**Selecting from films with (110) faces a crystal of given ionisation energy**

Among 10 films with (110) faces, we look for one whose ionisation energy comes to 5.45 eV within 0.10 eV, calculating the ionisation energy with PBE in GPAW for one candidate after another.

The table below gives the mean nearest-neighbour distance of every candidate, taken from earlier calculations.

| candidate | crystal structure | film | mean nearest-neighbour distance (Å) |
|---|---|---|---|
| Cs2GeF6(110) | Fm-3m | 9.7 Å | 2.132 |
| K2IBr(110) | P4/mmm | 5.9 Å | 3.434 |
| BN(110) | zinc blende | 12.8 Å | 1.537 |
| CuCl(110) | zinc blende | 9.6 Å | 2.292 |
| NbBO4(110) | I4_1/amd | 4.4 Å | 1.587 |
| ScAlN2(110) | P4/mmm | 8.7 Å | 2.081 |
| GaCuS2(110) | I-42d | 5.7 Å | 2.266 |
| Al3PN2(110) | Cmc2_1 | 15.1 Å | 1.975 |
| CdO(110) | zinc blende | 7.3 Å | 2.147 |
| CsRbClF(110) | P4mm | 9.5 Å | 2.867 |

Earlier results for films with (110) faces show that those with a larger mean nearest-neighbour distance mostly have a lower ionisation energy. This guides the choice among the candidates.

We begin with CdO(110), for which the calculation gives 5.68 eV. To bring the result down, a crystal with a larger mean nearest-neighbour distance is chosen, namely GaCuS2(110) at 2.266 Å, and it yields 5.51 eV. This meets the target 5.45 eV within the tolerance, and the search among the crystals concludes after two runs.